Target net spin moment per atom for Co11Rh (Pmm2): search over pressure

The aim is to find the pressure at which Co11Rh (Pmm2) has a net spin moment per atom of 1.472 μB, to within 0.005 μB. Calculations use PBEsol in GPAW 26.7.0. Runs are possible only at 0, 5, 10, 15 and 20 GPa, so the answer is limited to these settings.

The search begins at 0 GPa, which gives 1.509 μB. Run one was made at the edge of the available settings. Its value was too high, which leaves settings on one side only. Setting 10 GPa comes next and gives 1.461 μB.

With the target bracketed by 0 GPa and 10 GPa, we choose 5 GPa in between and obtain 1.485 μB. The search ends without a match. Settings 5 GPa and 10 GPa are neighbours, and their results enclose 1.472 μB, yet both fall outside the tolerance. Closest is 10 GPa at 1.461 μB. Linear interpolation puts the target near 7.7 GPa.